Crystals that contain tin: selection by net spin moment per atom

Task: find which of 11 crystals that contain tin has a net spin moment per atom of 2.054 μB, within 0.060 μB. The net spin moment per atom is calculated for one candidate at a time with r2SCAN+rVV10 in VASP 6.6.1. Relaxation of the structures had been done separately with PBEsol.

For each candidate, the density of states near the Fermi level from earlier calculations is as follows.

```
candidate	DOS within 0.2 eV of the Fermi level (states/eV per atom)
Fe3Sn (Fm-3m)	0.802
Mn3Sn (P6_3/mmc)	0.952
ZrCo2Sn (Heusler)	0.192
Sr2RuSnO6 (P4/mmm)	0.393
V2SnPbO6 (Fm-3m)	0.309
Co3Sn2TeSe (R3m)	0.452
CoAgPdSn (Pm)	0.460
MnAgPtSn (F-43m)	0.321
MnAl2FeSn2 (P-4m2)	0.469
Co4GeSn (P-6m2)	1.009
VGeSnC (P3m1)	0.566
```

For crystals that contain tin, earlier results link a higher density of states near the Fermi level to a mostly larger net spin moment per atom. The next candidate is chosen on that basis.

Starting with Fe3Sn, the calculated net spin moment per atom is 1.804 μB. The value falls short of the target. Next is Mn3Sn, which has a higher density of states near the Fermi level (0.952 states/eV per atom). Result: 2.075 μB. This is the crystal that was looked for, and the search ends.